# Selection from crystals that contain caesium by band gap

The search covers 9 crystals that contain caesium, with a target band gap of 1.70 eV and a tolerance of 0.10 eV. The band gap of one candidate at a time is calculated with PBEsol in VASP. The calculations used structures previously relaxed with r2SCAN. Each candidate is listed below with its mean atomic mass, which is already known.

```
candidate,mean atomic mass (u)
Cs2TaAgS4 (Fddd),85.36
Cs2RbBiF6 (Fm-3m),67.43
Cs3TaO8 (I-42m),58.97
CsGeCl3 (R3m),62.38
CsCSN (Pnma),47.75
Cs2PdI6 (I4/mmm),125.96
CsLiZnF4 (P4/mmm),40.17
Cs2MnS2 (Ibam),76.98
CsMnI3 (P6_3/mmc),113.71
```

Among crystals that contain caesium, those with a higher mean atomic mass have mostly had a smaller band gap in earlier results, and the search uses this as a guide.

The search starts with CsLiZnF4, which gives 3.86 eV. The result is too high. The next candidate, Cs2TaAgS4, has a higher mean atomic mass (85.36 u) and gives 2.55 eV. The linear estimate from the last two results is a mean atomic mass of about 114.68 u. CsMnI3, with 113.71 u, is the nearest remaining candidate. Its result is 1.75 eV. This crystal therefore meets the criterion, and the search stops after three runs.